Search over biaxial strain in the (001) plane for a target density of WMoO6 (Fm-3m)

For WMoO6 (Fm-3m), the biaxial strain in the (001) plane is sought at which the density equals 5.68 g/cm³ to within 0.02 g/cm³. The runs were made in VASP with PBE. For this question, results can be obtained at -2.4, -1.2, 0, +1.2 and +2.4 % only.

A first run was made at 0 %, giving 5.58 g/cm³.

With the value so far being too low, the search is moved towards -2.4 %, because stretching a crystal usually lowers its density. This run gives 5.82 g/cm³.

The linear estimate based on the last two runs is about -1.0 %. Since -1.2 % is the nearest available setting, it was chosen, giving 5.69 g/cm³.

The value is accepted, since it falls within the tolerance of the target. The search ends after three runs.